The question is at which biaxial strain in the (010) plane the volume per atom of LaCoO3 (Imma) reaches 10.49 Å³, within 0.02 Å³. I answered it with PBEsol calculations in VASP 6.6.1. Only the following settings are available for the runs: -4.5, -3, -1.5 and 0 %.

At 0 % the result is 10.90 Å³. The value so far is too high. Since stretching a crystal usually gives it more volume, the next setting to try is -1.5 %, and that gives 10.76 Å³. A linear estimate from the last two runs says about -4.4 %. So the next run is at -4.5 %, the nearest available, giving 10.50 Å³. -4.5 % is the answer, with 10.50 Å³, reached in three runs.